## Selecting among crystals of two elements a crystal with a chosen shear modulus

This section shows how to search a set of 12 crystals of two elements for a shear modulus of 121.4 GPa, within 5.0 GPa. The shear modulus of each candidate is calculated in turn with PBEsol in VASP 6.6.1.

Before we begin, it is helpful to see the volume per atom of each candidate. The values in the table come from earlier calculations.

```
candidate           volume per atom (Å³)
Ta2Co (I4/mcm)                      15.0
MnPt (R-3m)                         14.4
CuAg (Pmmn)                         14.2
Ti2In (P6_3/mmc)                    17.9
GdAg (CsCl type)                    23.5
Ge3N4 (P6_3/m)                      12.4
TaB (rock salt)                     11.9
CaSi2 (CdI2 type)                   20.9
ZrSb (rock salt)                    24.1
NiTc3 (Cu3Au type)                  13.0
YPt2 (cubic Laves)                  18.2
VO2 (rutile)                         9.6
```

Within crystals of two elements, earlier results show that the shear modulus is mostly lower when the volume per atom is larger. This observation guides the choice that follows.

1. A first calculation is made for Ti2In. The result is 53.6 GPa.
2. This is too low, so we next choose a crystal with a smaller volume per atom: Ge3N4, whose volume per atom is 12.4 Å³. It gives 80.0 GPa.
3. We are below the target, so we look for a smaller volume per atom. The choice falls on VO2, with 9.6 Å³, which gives 118.5 GPa.

This crystal therefore meets the target of 121.4 GPa, and the search is complete. It took three runs.